At what strain along [001] under uniaxial stress does the volume per atom of MgZnO2 (P4mm) reach 9.230 Å³, within 0.006 Å³? We answer this with rigid-ion Morse calculations in LAMMPS. Only a fixed set of settings can be run: -1.5, -0.75, 0, +0.75 and +1.5 %.

We start at 0 %. The result is 9.290 Å³.

With the value too high, we look to what we know: stretching a crystal usually gives it more volume. This points to -1.5 %, which gives 9.229 Å³.

That is within the tolerance, so the search stops here.